### Finding the biaxial strain in the (0001) plane at which SiC2 (P-3m1) reaches a target mean nearest-neighbour distance

At which biaxial strain in the (0001) plane the mean nearest-neighbour distance of SiC2 (P-3m1) comes to 1.641 Å, within 0.001 Å, is settled here by calculations with r2SCAN in VASP. Within this work, runs are possible at -1, -0.5, 0, +0.5 and +1 % and at no other settings.

Starting at 0 %, the calculation gives 1.636 Å. It is known that stretching a crystal usually moves its atoms apart. With the present value too low, the next run therefore uses +1 %, which yields 1.640 Å. This is within the tolerance, so the search ends here.